The task is to find, among 11 crystals that contain indium, one with a mean nearest-neighbour distance of 2.493 Å ± 0.040 Å. Candidates are calculated one by one with PBEsol in VASP. The mean atomic mass of each candidate is listed below. These values are already known.

| candidate | structure | mean atomic mass (u) |
|---|---|---|
| La2InRuO6 | I4/m | 59 |
| In4B4AsP3N4 | P3m1 | 45 |
| NbInTe2O2 | P2_1 | 82 |
| Sc2AlIn3N6 | C2/m | 45 |
| Al3In5Sb5P3 | Pm | 85 |
| Y3InN4 | Cmmm | 55 |
| ScAlGaInN4 | P2/m | 39 |
| In3Ni2Au3Pd4 | P3m1 | 123 |
| In2Si2O7 | C2/m | 36 |
| In3Ag3BiSb | Pmm2 | 125 |
| In3W | Fm-3m | 132 |

Among crystals that contain indium, those with a higher mean atomic mass mostly have a larger mean nearest-neighbour distance. Earlier results show this. The search uses it. ScAlGaInN4 goes first and gives 2.134 Å. The value is too low. So the next pick is NbInTe2O2, whose mean atomic mass is higher, at 82 u. It gives 2.269 Å. The result lies below the target. Next is Al3In5Sb5P3, with a higher mean atomic mass of 85 u. It gives 2.568 Å. The expected range for the mean atomic mass is 82 u to 85 u. It follows from the results so far and the rule that guided the search. No untried candidate lies inside it. The closest result was Al3In5Sb5P3's, at 2.568 Å. The search ends here.